Sought is a crystal among 10 crystals of space group R3m whose mean nearest-neighbour distance is 2.50 Å (within 0.02 Å). Candidates are calculated one after the other with PBEsol, using VASP.

For each candidate, the mean atomic mass is known beforehand. These values are listed here.

```
candidate    mean atomic mass (u)
Zn2Cd2TeSe3                  90.0
ZrSi3O8                      25.3
TiTaAl3Ni3                   60.7
BeCdSeS                      58.1
Si5Ge4Sn                     55.0
ScFeSb2O6                    44.0
Si8Pb5C                      90.9
AlGaIn3N5                    51.1
ScB4As5                      46.3
MgHg4Te2Se3                 131.9
```

For crystals of space group R3m, earlier results indicate that the mean nearest-neighbour distance is mostly larger when the mean atomic mass is higher. This trend was applied when selecting candidates. A first calculation for ScFeSb2O6 yields 1.98 Å. Since the value is too low, a higher mean atomic mass is looked for. Si8Pb5C (90.9 u) is chosen and gives 2.49 Å. This crystal is therefore the one that was sought, and the search ends after two runs.